At which biaxial strain in the (010) plane would the band gap of TiBr2F2 (Cmmm) come to 0.63 eV, within 0.01 eV? We answered this with PBE+D3(BJ) runs in VASP. The available runs covered -0.8, 0, +0.8 and +1.6 % and no other settings.

The first run, at 0 %, gave 0.54 eV.

The result fell short of the target. To find the direction, a second run followed at -0.8 %, which gave 0.49 eV.

A linear estimate from the last two runs put the target near +1.44 %, so we ran at +1.6 %, the closest setting available. It gave 0.63 eV.

The value was within the tolerance, which ended the search.